Among 11 crystals of space group Pmm2, a crystal with a formation energy of -0.72 eV/atom, within 0.08 eV/atom, is sought. Calculations with PBEsol in the unnamed code are carried out for one candidate after another.

The following table lists the candidates together with their mean nearest-neighbour distance, taken from earlier calculations.

```
candidate    mean nearest-neighbour distance (Å)
ZrNbGe2O6                                  1.987
MnFe2Ni6Pd3                                2.543
Cr3MoO12                                   1.684
LaTaPb2O6                                  2.080
GaAg6Sb                                    2.863
GaIn3As4                                   2.546
GaIn3P4                                    2.453
GaIn3Sb4                                   2.739
NiPtMo2                                    2.664
Ta2NbRuN4                                  2.134
BeCdSeS                                    2.271
```

A trend known from earlier results for crystals of space group Pmm2 was used: a larger mean nearest-neighbour distance mostly goes with a higher formation energy.

The first candidate is GaIn3P4, and its formation energy comes out as -0.24 eV/atom.

With the result too high, BeCdSeS is taken next, as its mean nearest-neighbour distance of 2.271 Å is smaller. It gives -0.70 eV/atom.

The target of -0.72 eV/atom is matched within the tolerance by this crystal, and the search was closed after two runs.